Maximum zone-centre phonon frequency without LO shift of crystals of three elements: search for a target value

Target: a maximum zone-centre phonon frequency without LO shift of 431 cm⁻¹, within 20 cm⁻¹. Candidates: 11 crystals of three elements. Method: SevenNet-l3i5 in SevenNet 0.13.0, one candidate per run. Values of mean nearest-neighbour distance for each candidate, from earlier calculations, are listed below.

```
candidate          mean nearest-neighbour distance (Å)
Al5As3P2 (R3m)                                    2.41
SrZn2Ga2 (P4/nmm)                                 2.73
Cd3SnS4 (Cmmm)                                    2.76
CrW3O12 (I4mm)                                    1.83
LiInTe2 (I-42d)                                   2.79
CdHgO2 (R3m)                                      2.24
ScSbO4 (I-4)                                      1.90
Hf3Ru2N5 (Immm)                                   2.17
In2SnO5 (Pnma)                                    2.04
Ti3CN2 (C2/m)                                     2.13
TaMo2N3 (P-3m1)                                   2.11
```

In earlier results for crystals of three elements, mean nearest-neighbour distance and maximum zone-centre phonon frequency without LO shift mostly change in opposite directions. Candidates are chosen accordingly. First run: Cd3SnS4, with a maximum zone-centre phonon frequency without LO shift of 253 cm⁻¹. The result falls short of the target. The next candidate has a smaller mean nearest-neighbour distance: Al5As3P2 (2.41 Å), which gives 423 cm⁻¹. This crystal is the one sought, and the search ends.